The goal is a minimum direct gap of 1.122 eV, within 0.090 eV. The candidates are 10 crystals of two elements. We compute them one by one using optB86b-vdW in VASP. The structures were relaxed beforehand. That was done with PBEsol. One thing is known in advance: the mean atomic mass. This table gives it for each candidate.

```
candidate  structure  mean atomic mass (u)
OsSi           P2_13                 109.2
ZrO2          rutile                  41.1
Si5Ge3         P-43m                  44.8
Mg3P2          Pn-3m                  27.0
TiO2            Pbcn                  26.6
Ge3N4          I-43d                  39.1
CoSb3           Im-3                 106.1
GaN         wurtzite                  41.9
Si7Ge           Amm2                  33.7
Ge3N4          Fd-3m                  39.1
```

Earlier results give us a hint for crystals of two elements. Those with a higher mean atomic mass mostly have a smaller minimum direct gap. We let this guide the choice.

We calculate Si7Ge first and get 0.647 eV.

We fell short. So we pick TiO2, which has a lower mean atomic mass of 26.6 u. The result is 2.675 eV.

Use the last two results for a linear estimate. It gives a mean atomic mass near 32.0 u. The best match left is Mg3P2, at 27.0 u, which gives 1.224 eV.

Look at the window first. By our rule and the results, the mean atomic mass we want sits between 27.0 u and 33.7 u. Now look at what is left to try. Nothing untried lands between those two values. The nearest result came from Mg3P2, with 1.224 eV.